The target is a Grüneisen parameter of 1.20 ± 0.01 for Li2O (antifluorite). The pressure is varied and each setting is evaluated with PBEsol in VASP 6.6.1. Calculations are available only at the following settings: 0, 2.5, 5 and 10 GPa.

The first run, at 2.5 GPa, gives 1.31.

This is above the target. A second run at 0 GPa establishes the direction and gives 1.36.

A straight line through the last two runs reaches the target at about 8.0 GPa. The nearest available setting, 10 GPa, gives 1.20.

With this result inside the tolerance, the search concludes after three runs.